Which strain along [010] under uniaxial stress brings the band gap of Al2Ga4As3P3 (P1) to a set value?

We look for the strain along [010] under uniaxial stress that brings the band gap of Al2Ga4As3P3 (P1) to 1.62 eV, with a tolerance of 0.02 eV. Each run uses HSEsol in VASP 6.6.1. You start from structures that were already relaxed with r2SCAN. For this task, you pick your runs from -3, -2, -1 and 0 % and from nothing else.

A first calculation at 0 % gives 2.00 eV. The first value is too high, and the setting behind it already lies at the edge of the range. The remaining candidates all lie on one side, and -1 % comes next. It yields 1.89 eV.

A straight line through the two latest points meets the target at roughly -3.5 %. At -3 %, the nearest setting, the result is 1.63 eV. With this result the search is complete.